We used Quantum ESPRESSO 7.5 with rev-vdW-DF2 to work out which biaxial strain in the (0001) plane gave Sc2Ge2Te5 (P-3m1) a density of 5.566 g/cm³, allowing 0.010 g/cm³ either way. Only the settings -1, 0, +1 and +2 % are admissible for the calculations.

We opened with a run at 0 %. It returned 5.649 g/cm³. At this point the value was too high. We knew that stretching a crystal usually lowers its density, so we moved to +1 %, which gave 5.569 g/cm³. This result was close enough to the target of 5.566 g/cm³, and the search ended after two runs.